Target: an effective electron mass of 0.314 mₑ, within 0.007 mₑ, among 9 crystals of space group P3m1. Candidates are computed in turn with LDA in CP2K 2026.2. All crystal structures had been relaxed with another method, PBEsol, before these runs.

Earlier calculations already provide the minimum direct gaps of the candidates, shown here:

<table>
<tr><th>candidate</th><th>minimum direct gap (eV)</th></tr>
<tr><td>Zn2Cd2SeS3</td><td>0.9</td></tr>
<tr><td>Si11Ge</td><td>0.9</td></tr>
<tr><td>YAlIn2N4</td><td>0.8</td></tr>
<tr><td>Ga4InBN6</td><td>0.9</td></tr>
<tr><td>Y2GaN3</td><td>1.5</td></tr>
<tr><td>Sc2GaN3</td><td>2.4</td></tr>
<tr><td>MgZnPbS3</td><td>1.4</td></tr>
<tr><td>SiSnC2</td><td>2.5</td></tr>
<tr><td>YGa4BN6</td><td>1.8</td></tr>
</table>

Earlier results for crystals of space group P3m1 show that a larger minimum direct gap mostly goes with a larger effective electron mass, which guides the choice.

First up is MgZnPbS3, at 0.257 mₑ.

Since the result falls short of the target, the next candidate is chosen with a larger minimum direct gap. This is YGa4BN6, with a minimum direct gap of 1.8 eV, and its calculation yields 0.230 mₑ.

Against the rule of thumb, YGa4BN6 lands further from the target. The minimum direct gap alone does not decide the result, and the search continues. To go up, the next choice is SiSnC2, whose minimum direct gap of 2.5 eV is larger. It gives 0.381 mₑ.

The linear estimate from the last two results is a minimum direct gap of about 2.2 eV. The closest remaining candidate is Sc2GaN3, at 2.4 eV: 0.317 mₑ.

This is the crystal that was wanted, and the search ends.